**The lattice parameter c of NbBr2Cl2 (Cm) and the pressure needed to reach a given value**

Using PBE+D3(BJ) in VASP 6.6.1, we search for the pressure at which the lattice parameter c of NbBr2Cl2 (Cm) equals 7.976 Å to within 0.020 Å. Here the choice is limited: a run can be performed at 0, 1.5, 3 and 6 GPa, and at no other setting.

The search opens with a run at 0 GPa, which gives 8.463 Å. We know that pressure usually shortens the lattice parameters. With the current value too high, this points us toward 3 GPa, and the run there gives 8.143 Å. A straight line through the last two runs reaches the target at about 4.6 GPa. The nearest available setting is 6 GPa, which gives 7.985 Å. This meets the target of 7.976 Å within the tolerance, which brings the search to an end.